The task is to find the strain along [0001] under uniaxial stress at which the transverse strain of WSiGe (P3_212) reaches 0.471 %, within 0.050 %. We answer it with r2SCAN calculations in the unnamed code. Calculations are available only at -1.5, -0.75, +0.75 and +1.5 %, so the answer has to be chosen from among these settings.

A first calculation at −0.75 % yields 0.236 %. As the value we have is too low, we use the fact that a crystal that is stretched in one direction usually shrinks across it to decide where to go next. This points to −1.5 %, for which the calculation gives 0.480 %.

The result agrees with 0.471 % to within the tolerance, and no further runs are needed. Interpolating between the runs, we estimate that a value of exactly 0.471 % would lie at about −1.472 %.